Exercise: at which shear strain between [010] and [001] does the mean nearest-neighbour distance of Al2NiPt (P4/mmm) reach 2.553 Å, within 0.001 Å? We answer this with calculations using optB88-vdW in CP2K 2026.2. The runs can be done at 0, +1.12, +2.25 and +3.38 %. No other settings are possible.

Start with +3.38 %. The calculation returns 2.534 Å.
Step 2. The value from the first run is too low. That run used an end setting, so all remaining settings lie on one side of it. We take +1.12 % next. The result is 2.554 Å.
This value is close enough to the target of 2.553 Å. The search stops here.